Using LDA in VASP, we search 9 films with (11-20) faces that contain sulfur for one with an ionisation energy of 5.527 eV, allowing a deviation of 0.060 eV. Candidates are calculated one at a time. The structures used here come from an earlier relaxation with PBE, not with the method of the present calculations.

For each candidate we already have the band gap from previous calculations:

```
candidate	crystal structure	film	band gap (eV)
SnPbTeS(11-20)	R3m	11.0 Å	0.476
Pb3SeS2(11-20)	P-3m1	8.6 Å	1.211
Pb2SeS(11-20)	R-3m	4.3 Å	1.554
ScTlS2(11-20)	P6_3/mmc	9.5 Å	1.346
Cd3SeS2(11-20)	P3m1	4.3 Å	1.918
Y4CdAs4S(11-20)	R3m	9.0 Å	1.067
ZnCd2SeS2(11-20)	P3m1	8.3 Å	1.533
Al2CS(11-20)	P3m1	3.5 Å	1.726
In2CS(11-20)	R3m	11.5 Å	0.261
```

In earlier results for films with (11-20) faces that contain sulfur, the band gap and the ionisation energy mostly rise together, so a larger band gap points to a higher ionisation energy. This guides the choice. The first candidate is In2CS(11-20), with an ionisation energy of 5.047 eV. That is too low. Moving to a larger band gap, we take SnPbTeS(11-20), whose band gap is 0.476 eV. Its result is 4.718 eV. The result for SnPbTeS(11-20) went the wrong way, despite the rule of thumb. The band gap alone does not settle the question, so we keep searching. Since the result is below the target, we look for a larger band gap. Pb3SeS2(11-20), at 1.211 eV, gives 4.935 eV. Too low. The next choice is Al2CS(11-20), with a larger band gap of 1.726 eV, and it yields 5.491 eV. The search ends here, as this crystal matches what we were looking for.